The Fermi velocity of AlRu (CsCl type) as a function of the biaxial strain in the (001) plane

Using PBE in PySCF 2.15.1, we seek the biaxial strain in the (001) plane for which the Fermi velocity of AlRu (CsCl type) comes to 5.88 ×10⁵ m/s, allowing a tolerance of 0.01 ×10⁵ m/s. The crystal structures used here had been relaxed beforehand with a different method, PBEsol. Runs were possible at -3, -2, -1 and 0 % and at no other settings, which limits the question to these points.

Starting at 0 %, the calculation returns 5.71 ×10⁵ m/s. With the first run at a limit of the range and its value too low, the search could move in one direction only. It turned next to -1 %, and the result was 5.76 ×10⁵ m/s. Following a linear estimate of about -3.4 % from the last two runs, we take the closest available setting, -3 %, which gives 5.88 ×10⁵ m/s. This lies within the tolerance, so the search ends here.